This section searches for the thickness of a film with (110) faces that brings the minimum direct gap of LiCdAs (half-Heusler) to 0.53 eV, to within 0.01 eV, using PBE calculations in Quantum ESPRESSO 7.5. The choice is limited to 4.5, 6.7, 8.9 and 11.2 Å, since these are the only settings at which runs can be made.

The search starts at 11.2 Å, with a result of 0.36 eV.
The search began at the edge of the available settings, where the result came out too low. This leaves one direction open, and the run with 8.9 Å gives 0.51 eV.
The last step went the right way but not far enough, so the next run is at 6.7 Å, further on. It gives 0.53 eV.
Since this falls within the tolerance, the search is complete after three runs.